This search covered 11 crystals that contain indium and sought a band gap of 1.05 eV, within 0.20 eV. Each candidate was calculated individually with HSE06 using VASP 6.6.1. All calculations used structures previously relaxed with LDA.

The table below gives the known mean atomic mass of each candidate.

```
candidate   structure  mean atomic mass (u)
ScIn3O6            R3                  48.5
ScAlInN3         P3m1                  38.1
In2AsP          P-4m2                  83.9
In4PN3          P-43m                  66.5
Sc2InN3         P-3m1                  41.1
GaInBiAs         P3m1                 117.1
In2Ge2O7         C2/m                  44.3
Al3InN4         Pm-3m                  31.5
Al2Ga2InP5       Imm2                  46.3
AlGa2InO6          R3                  37.7
InCuTe2         I-42d                 108.4
```

For crystals that contain indium, earlier results indicated that the band gap was mostly smaller when the mean atomic mass was higher. The choice of candidates followed this trend.

The search started with AlGa2InO6 and obtained 4.73 eV. Since the value exceeded the target, the next candidate was chosen with a higher mean atomic mass. The calculation for InCuTe2 (108.4 u) yielded 1.08 eV. The result met the target of 1.05 eV within the tolerance, and this crystal was taken as the one sought.